The search covers 10 crystals of space group I-4m2 and looks for a formation energy of -2.3411 eV/atom ± 0.1000 eV/atom. Each candidate gets its own PBE calculation in VASP. For every candidate, the mean atomic mass is known in advance:

\begin{tabular}{lr}
\hline
candidate & mean atomic mass (u) \\
\hline
In2CuAsS2 & 72.04 \\
Ce2SiSnO8 & 46.25 \\
MgTa2PbN4 & 81.18 \\
RbCd2AsS & 83.45 \\
LaFePtGe2 & 107.02 \\
ZrTiCoSi2 & 50.84 \\
HfTiGe2O8 & 41.63 \\
GaSb2P3 & 67.69 \\
PbSb & 164.48 \\
TaWMo2Si8 & 65.11 \\
\hline
\end{tabular}

Among crystals of space group I-4m2, earlier results show that a higher mean atomic mass mostly goes with a higher formation energy. This guides the choice. For In2CuAsS2, the first candidate, the calculation gives -0.3713 eV/atom. The value is too high. Next comes HfTiGe2O8, with a lower mean atomic mass of 41.63 u, and it gives -2.3789 eV/atom. The result matches the target of -2.3411 eV/atom within the tolerance. This is the crystal the search looks for.